We want the pressure at which MoTeO6 (Pmm2) has a density of 4.797 g/cm³, within 0.020 g/cm³. To find it, runs are made with PBE in VASP. Calculations can be run only at the following settings: 0, 3, 6 and 12 GPa.

Starting at 0 GPa, we obtain 4.713 g/cm³. The value so far is too low. Since pressure raises the density, the next setting to try is 6 GPa, which gives 4.893 g/cm³. A straight line through the last two runs reaches the target at about 2.8 GPa. The nearest available setting is 3 GPa, which gives 4.808 g/cm³. This is within the tolerance of the target, and the search is complete.